### Finding the biaxial strain in the (0001) plane that gives SiC (wurtzite) the wanted band gap

This entry tracks the search for the biaxial strain in the (0001) plane that brings the band gap of SiC (wurtzite) to 2.391 eV, within 0.004 eV, using PBE calculations in SIESTA. Keep in mind that results exist only at -0.75, 0, +0.75 and +1.5 %.

The search begins at 0 %, with a result of 2.314 eV. Too low so far. To see which way the value moves, we add a run at +1.5 %, which gives 2.404 eV. The target lies between the results at 0 % and +1.5 %, so the next run is at +0.75 %, in between. It gives 2.393 eV. That result is within the tolerance, which ends the search.

To keep track, the runs above are listed again in the table, in the same order in which they were made.

| strain (%) | band gap (eV) |
|---|---|
| 0 | 2.314 |
| 1.5 | 2.404 |
| 0.75 | 2.393 |